Search over biaxial strain in the (100) plane for SnSiO4 (Cmmm). Target density: 5.57 g/cm³ within 0.01 g/cm³. Each run is a PBE calculation in VASP 6.6.1. The available settings are -1.6, -0.8, 0, +0.8 and +1.6 %. No others can be run.

The first run is at 0 %. It gives 5.71 g/cm³. The value so far is too high. It is known that stretching a crystal usually lowers its density. So the next setting is +0.8 %. It gives 5.64 g/cm³. The last two points on a straight line give about +1.60 % for the target. The run goes to +1.6 %, the nearest option, and gives 5.57 g/cm³. This is close enough. The search is complete after three runs.